We look for the thickness of a film with (10-10) faces that gives AlP (wurtzite) an ionisation energy of 6.19 eV, to within 0.01 eV, using HSE06@PBE in GPAW. Before these calculations, another method, PBEsol, relaxes the crystal structures. The only settings we can calculate are 6.7, 10, 13.4 and 16.7 Å.

First run at 6.7 Å: 6.24 eV. The value from the first run, at an end of the range, is too high. The search therefore continues on the remaining side with 13.4 Å, and the result is 6.17 eV. Since the results at 6.7 Å and 13.4 Å bracket the target, we try 10 Å, which lies in between, and get 6.19 eV. That is within the tolerance. The search takes three runs in total.